Which of 9 sheets that contain platinum has an ionisation energy of 5.151 eV, within 0.060 eV? To find out, the ionisation energy is calculated with LDA in VASP, one candidate at a time.

Earlier calculations supply one number per candidate, the band gap:

| candidate | band gap (eV) |
|---|---|
| Zr2PtSnS8 | 0.850 |
| PtTe2 | 0.663 |
| PtSnSe4 | 0.733 |
| PtO2 | 1.639 |
| PtSnTeSeS2 | 0.264 |
| PtS2 | 1.763 |
| Zr2PtSe6 | 0.538 |
| PtSe2 | 1.347 |
| PtSnSe2S2 | 0.661 |

Within sheets that contain platinum, earlier results link a larger band gap to a higher ionisation energy in most cases. That link steers the choice.

Calculated first, PtSnSe4 yields an ionisation energy of 5.589 eV.

The result lies above the target. We move to a crystal with a smaller band gap, Zr2PtSe6 (0.538 eV), and get 5.436 eV.

That is too high, so the next candidate should have a smaller band gap: PtSnTeSeS2, at 0.264 eV. It gives 5.113 eV.

The value lies within the tolerance, which makes this crystal the answer to the search.